This section looks for a formation energy of 2.17 eV/atom, within 0.10 eV/atom, among 8 crystals that contain yttrium. We compute the formation energy of each candidate separately, with SCAN in GPAW. For each candidate, the mean nearest-neighbour distance is known from earlier work. The table collects these results.

```
candidate	structure	mean nearest-neighbour distance (Å)
YGa3	Cu3Au type	2.991
YC6	Pm-3m	1.532
Y3TlC	Pm-3m	2.647
Y2Se2S	P-6m2	2.760
YAgTeS	Pmm2	2.667
YSe	rock salt	2.876
YB6	Pm-3m	1.819
YP6	Pm-3m	2.333
```

For crystals that contain yttrium, a larger mean nearest-neighbour distance mostly goes with a lower formation energy. The search uses this trend to pick candidates.

The search begins with YSe, which gives a formation energy of -1.99 eV/atom. This is too low. So a crystal with a smaller mean nearest-neighbour distance is next: YC6, with a mean nearest-neighbour distance of 1.532 Å. It gives 2.13 eV/atom. This is the crystal that was sought.